The target is a longitudinal speed of sound of 5.167 km/s, within 0.080 km/s, among 13 crystals of space group Pm-3m that contain silicon. Calculations with PET-OMat-S in UPET were done for one candidate at a time.

The following table lists the known mean atomic mass of each candidate.

| candidate | mean atomic mass (u) |
|---|---|
| Ti3NiSi8 | 35.6 |
| Hf3SiN4 | 77.4 |
| NbSi3N4 | 29.1 |
| Ca3SiN | 32.5 |
| NiRu3Si8 | 48.9 |
| Co3RuSi8 | 41.9 |
| Sc3AlSi | 38.0 |
| La3InSi | 111.9 |
| NiPd3Si8 | 50.2 |
| Ni3PdSi8 | 42.3 |
| Ni3RuSi8 | 41.8 |
| Mg8SiGe3 | 36.7 |
| Mg8Si3Ge | 29.3 |

Earlier results for crystals of space group Pm-3m that contain silicon show that those with a higher mean atomic mass mostly have a lower longitudinal speed of sound, and this was used to guide the choice of candidates.

The calculation for NiRu3Si8, the first candidate, gives 6.450 km/s.

As this is too high, a crystal with a higher mean atomic mass was needed, and NiPd3Si8, at 50.2 u, gives 5.167 km/s.

This lies close enough to the target of 5.167 km/s, so the search ended with this crystal after two runs.